The question is which of 9 crystals that contain lead has a mean nearest-neighbour distance of 1.8452 Å, to within 0.0300 Å. To answer it, we calculate the mean nearest-neighbour distance candidate by candidate, using PET-MAD-S 1.6 in UPET. Before we start, the table shows the known mean atomic mass of every candidate.

| candidate | mean atomic mass (u) |
|---|---|
| Cs4Sn3PbI12 (I4/m) | 130.9 |
| InPt5Pb (P4/mmm) | 185.3 |
| Mg2Zn3PbTe6 (P3m1) | 101.5 |
| Nb6InPb (Pm-3) | 109.9 |
| Ge3Pb (P6_3mc) | 106.3 |
| CaMoPb2O6 (Fm-3m) | 64.6 |
| Si2PbN4 (R3m) | 45.6 |
| VHgPb3P4 (P-43m) | 110.8 |
| SnPb2TeS2 (P3m1) | 120.8 |

Earlier results for crystals that contain lead show that those with a higher mean atomic mass mostly have a larger mean nearest-neighbour distance. We use this to guide our choice.

1. The first candidate is Mg2Zn3PbTe6, which gives 2.7294 Å.
2. Since the result is too high, the next candidate should have a lower mean atomic mass. We take Si2PbN4 (45.6 u) and get 1.8660 Å.

This crystal matches the target of 1.8452 Å, so we are done after two runs.